# Which value of the biaxial strain in the (001) plane brings YHg (CsCl type) to the wanted volume per atom

I wanted to find the biaxial strain in the (001) plane at which YHg (CsCl type) has a volume per atom of 25.487 Å³ (tolerance 0.040 Å³), so I ran VASP 6.6.1 with rSCAN at several settings. Of all the settings, only -2, -1, 0, +1 and +2 % are open to me for runs.

I began with -2 %, which gave 25.131 Å³. The value so far was too low. Since stretching a crystal usually gives it more volume, I knew which side to go to, and the next run at 0 % gave 25.502 Å³. Close enough to the target, so I stopped here.